## Finding the right strain along [010] under uniaxial stress for a target band gap of TiO2 (C2/m)

For TiO2 (C2/m), which strain along [010] under uniaxial stress brings the band gap to 2.58 eV, give or take 0.01 eV? We find out by running PBEsol in Quantum ESPRESSO. The crystal structures had been relaxed beforehand, using PBE. Only the settings 0, +1.2, +2.4 and +3.6 % can actually be computed here.

Our first calculation is at 0 %, and it gives 2.72 eV.
We started at the edge of the range and landed too high. From here the search can only go one way, so we try +2.4 %. This gives 2.62 eV.
The last two runs, joined by a straight line, point to roughly +3.4 %. We take +3.6 %, the nearest option, which gives 2.58 eV.
This lands close enough to 2.58 eV, and we stop.